**On the dependence of the density of states near the Fermi level of MnCo3 (P4/mmm) on biaxial strain in the (001) plane**

At which biaxial strain in the (001) plane does the density of states near the Fermi level of MnCo3 (P4/mmm) reach 0.76 states/eV per atom, within 0.01 states/eV per atom? Calculations with r2SCAN+rVV10 in VASP are used to answer this. Geometries were taken from an earlier relaxation with PBEsol. Calculations are available at -2, -1, 0, +1 and +2 % and at no other settings.

A first calculation is made at +1 % and returns 0.78 states/eV per atom. The value exceeds the target, but one run alone does not reveal which way the setting should change. A second run at -1 % gives 0.73 states/eV per atom.

Fitting a straight line to the last two runs gives an estimate of about +0.2 % for the target. With 0 % as the nearest available setting, the result is 0.76 states/eV per atom. The target of 0.76 states/eV per atom is thereby met within the tolerance, after three runs in all.